The task is to find the biaxial strain in the (100) plane at which the minimum direct gap of ZrTiO4 (Cmmm) reaches 2.40 eV, within 0.01 eV. Each run is a PBEsol calculation in GPAW. Only the settings -2.4, -1.6, -0.8 and 0 % are supported for runs.

The initial run is made at 0 % and gives 2.27 eV. With the first run at an end of the range and its value too low, only one direction is left to explore. The workflow continues with -0.8 %: 2.31 eV.

The linear estimate from the last two runs is about -2.60 %. The run at -2.4 %, the closest available setting, gives 2.39 eV. The search ends at -2.4 %, where the result of 2.39 eV is within the tolerance.